Target: a strain normal to the plane of −5.06 % for InP (zinc blende), within 0.50 %. Setting varied: biaxial strain in the (001) plane. Method: CHGNet 0.3.0 in the chgnet package. Values are available at -3, -1.5, +1.5 and +3 %. Other settings have no entries.

First run: at −3 %, 4.56 %. So far the result is too high. We know that a crystal that is stretched in a plane usually gets thinner across it. This points to +1.5 %, which gives −2.39 %. A straight line through the last two runs reaches the target at about +3.2 %. The nearest available setting is +3 %. It gives −5.02 %. This is close enough to −5.06 %. The search is complete.

Each run described above appears in the table below, in order.

```
strain (%)  normal strain (%)
−3                       4.56
1.5                     −2.39
3                       −5.02
```